# Finding the right biaxial strain in the (001) plane for a target band gap in ZrHfSiGeO8 (I-4m2)

At which biaxial strain in the (001) plane does the band gap of ZrHfSiGeO8 (I-4m2) come to 4.56 eV, within 0.02 eV? I tried to answer this with PBE calculations in Quantum ESPRESSO. The settings available to me were limited to 0, +1.2, +2.4 and +3.6 %.

I began with 0 %, which gives 4.62 eV. At the edge of the available range, the first setting gives a value above the target. The search is thus restricted to one side. Setting +2.4 % is tried next and yields 4.44 eV.

The linear estimate from the last two runs is about +0.8 %. The nearest setting I can use is +1.2 %, which gives 4.53 eV. Here the search comes up empty. The results for 0 % and +1.2 %, two neighbouring settings, lie on either side of the target of 4.56 eV, but both fall outside the tolerance. +1.2 % is the closer, giving 4.53 eV, and a straight line between the two reaches the target near +0.8 %.